## Which of the crystals that contain cobalt has the wanted net spin moment per atom

Among 12 crystals that contain cobalt, we look for one with a net spin moment per atom within 0.08 μB of 0.37 μB. Calculations with optB88-vdW in VASP are run for one candidate at a time.

We begin from earlier calculations, which give the following volume per atom for the candidates.

| candidate | structure | volume per atom (Å³) |
|---|---|---|
| KMg9Co2 | P6/mmm | 23.582 |
| Co3W | Cu3Au type | 11.556 |
| FeCo | CsCl type | 11.344 |
| CoNiPt2 | Pmmm | 13.462 |
| FeCo | R-3m | 11.232 |
| CoMo | CsCl type | 13.432 |
| FeCo | Amm2 | 11.288 |
| Fe2CoPt | P-6m2 | 12.857 |
| Ti2Co3Pt3 | R-3m | 13.682 |
| CoCu2Pt | R3m | 12.921 |
| Al2CoNi | Heusler | 11.823 |
| Co3Pb2S2 | R-3m | 16.937 |

The choice is guided by earlier results for crystals that contain cobalt, in which a larger volume per atom mostly comes with a smaller net spin moment per atom. Our first choice is KMg9Co2, and its net spin moment per atom is 0.00 μB. Since the value is too low, we choose Co3Pb2S2, whose volume per atom is smaller, at 16.937 Å³. Its result is 0.14 μB. Too low. A smaller volume per atom should help, so the next candidate is Ti2Co3Pt3, with a volume per atom of 13.682 Å³. It gives 0.33 μB. Its value matches the target of 0.37 μB within the tolerance, and the search stops after three runs.